The task is to find, among 9 crystals of space group Im-3m that contain oxygen, a crystal whose band gap is 1.74 eV within 0.10 eV. Each candidate is calculated in turn with LDA, using VASP 6.6.1. We begin with the formation energy of each candidate, known from previous calculations and set out below.

| candidate | formation energy (eV/atom) |
|---|---|
| Na4Ta3NbO12 | −2.94 |
| Ba4ZrHf3O12 | −3.77 |
| Ba4Zr3SnO12 | −3.44 |
| Ba4Zr3PbO12 | −3.29 |
| Ba4ZrPb3O12 | −2.47 |
| Ba4Zr3HfO12 | −3.72 |
| Na4TaNb3O12 | −2.88 |
| Re3MoO12 | −2.03 |
| Ba4Zr3TaO12 | −3.60 |

For crystals of space group Im-3m that contain oxygen, earlier results indicate that the band gap is mostly smaller where the formation energy is higher. We let this steer the search.

Take Ba4Zr3HfO12 first. Its calculated band gap is 3.19 eV. To bring the value down, we move to Ba4Zr3PbO12, whose formation energy of −3.29 eV/atom is higher. Its result is 2.52 eV. The straight line through the last pair of results reaches the target at a formation energy of about −2.79 eV/atom. We therefore take Na4TaNb3O12, whose formation energy is −2.88 eV/atom, and find 1.76 eV. With this result we have found the crystal sought, and the search ends.